Screening crystals that contain germanium for a specified longitudinal speed of sound

Sought: one of 10 crystals that contain germanium with a longitudinal speed of sound of 5.866 km/s, within 0.090 km/s. Candidates are calculated one at a time with PET-OMat-S in UPET.

Each candidate is listed with its known mean atomic mass:

```
candidate            mean atomic mass (u)
Si5Ge8Sn3 (Cm)                      67.35
ZrNi6Si3Ge3 (P-6m2)                 57.35
PdIrGe (Pm)                        123.76
Ge2Sn3 (P4/mbm)                    100.28
Ge13C3 (Cm)                         61.26
Ru4Si3Ge (Pm)                       70.15
Ge3SnSe4 (Cmmm)                     81.56
Si7Ge4C3 (R3m)                      37.37
Pd2Pt2Si3Ge (Pm)                    94.99
Co3IrSi3Ge (R3)                     65.74
```

Among crystals that contain germanium, those with a higher mean atomic mass have mostly had a lower longitudinal speed of sound in earlier results, and the search uses this.

For Si7Ge4C3, the first candidate, the longitudinal speed of sound is 6.588 km/s.

This is too high, so the next candidate has a higher mean atomic mass: ZrNi6Si3Ge3, with 57.35 u. It gives 5.792 km/s.

This is within the tolerance, and the search stops at this crystal after two runs.